Setting the density of GaInAs2 (R3m) by adjusting the share of In replaced by Al

The aim is to find the share of In replaced by Al giving GaInAs2 (R3m) a density of 5.0 g/cm³, accurate to 0.1 g/cm³. Each run is a PBEsol calculation in GPAW. Only the settings 0, 25, 50, 75 and 100 % are available for runs.

The search begins with a run at 100 %, giving 4.5 g/cm³.

With the first run at the end of the available range and its result too low, the search can only move one way. Next is 50 %, which gives 5.0 g/cm³.

The result lies within the tolerance, which ends the search after two runs.